Among 10 crystals of space group P6_3mc I want to find one with a band gap of 0.600 eV, within 0.100 eV. The band gap is computed with PBE in CP2K for one candidate after another. For every candidate the mean atomic mass is known in advance, as the following table shows.

```
candidate	mean atomic mass (u)
ZnO	41
NbTlGe2	111
ZnCdTe2	108
SiGeO4	27
NbSiC2	36
ZrC	52
ScGa2N3	38
HfTaFe4	97
MgS	28
CdZnS2	60
```

Earlier results tell me that, for crystals of space group P6_3mc, the band gap mostly goes down when the mean atomic mass goes up. This guides which candidate I try next. I start with SiGeO4, whose band gap comes out at 4.000 eV. Too high, then. I move to ZnCdTe2, whose mean atomic mass is higher at 108 u, and get 0.600 eV. This is close enough to the target of 0.600 eV, so I stop here with this crystal after two runs.